## Dependence of the volume per atom of ZrC (rock salt) on share of Zr replaced by Hf

Target: volume per atom of ZrC (rock salt) equal to 12.292 Å³ (tolerance 0.030 Å³). Varied: share of Zr replaced by Hf. Method: PBEsol, VASP 6.6.1. The data set contains runs at 0, 25, 50, 75 and 100 % and at no other settings.

Run 1: 0 %, result 12.740 Å³. Result of the first run, at an extreme setting: too high. Settings on one side are therefore excluded, and 25 % is run next. It gives 12.604 Å³. The last two runs, joined by a straight line, give an estimate of 82 %. At 75 %, the nearest setting available, the result is 12.338 Å³. The change was in the right direction but short of the target. At 100 %, the result is 12.207 Å³. Result: no setting within the tolerance. Neighbouring settings 75 % and 100 % give values on either side of 12.292 Å³. The nearer one is 75 %, at 12.338 Å³. Interpolating linearly, 12.292 Å³ would be reached at about 84 %.

The runs described above are listed below in the order in which they were made.

| share replaced (%) | volume per atom (Å³) |
|---|---|
| 0 | 12.740 |
| 25 | 12.604 |
| 75 | 12.338 |
| 100 | 12.207 |